Calculations with r2SCAN in VASP, carried out for one candidate at a time, are used to find which of 11 crystals of space group P4/mmm has a volume per atom of 11.101 Å³ within 0.900 Å³.

The table below lists the candidates together with their known mean atomic mass.

```
candidate      mean atomic mass (u)
LuVPb2O6                       73.6
Rb2LuTlCl6                     76.3
Cs2ScAuI6                     126.9
Ba2Ca2Zn3HgO8                  55.0
InCu6Sn                        76.9
KScTi2O6                       27.6
Al6CoPtIr4                     98.7
AgInTe2                       119.5
AlCu2W                         84.5
KHf2BiSe6                     107.9
Al2NiRh                        53.9
```

In earlier work on crystals of space group P4/mmm, crystals with a higher mean atomic mass were mostly found to have a larger volume per atom. The search uses this tendency to select candidates.

Cs2ScAuI6 is taken first and gives 42.394 Å³. This is too high, so a crystal with a lower mean atomic mass is taken next: KScTi2O6, whose mean atomic mass is 27.6 u. It gives 11.308 Å³. With its result inside the tolerance, this crystal is the one sought, and no further candidates are examined.